The question is at which strain along [0001] under uniaxial stress the c-axis lattice thermal conductivity at 300 K of MgBe2N2 (P-3m1) reaches 25.24 W/(m K), within 0.20 W/(m K). Calculations with PBEsol in VASP answer it. Runs are available only at -1, -0.5, 0 and +0.5 %.

The first run, at 0 %, gives 26.91 W/(m K). The value is above the target. The direction is not yet known. A second run at -1 % gives 30.07 W/(m K).

A straight line through the last two runs reaches the target at about +0.53 %. The nearest available setting is +0.5 %. It gives 25.25 W/(m K). The search finished after three runs. The last result is within the tolerance.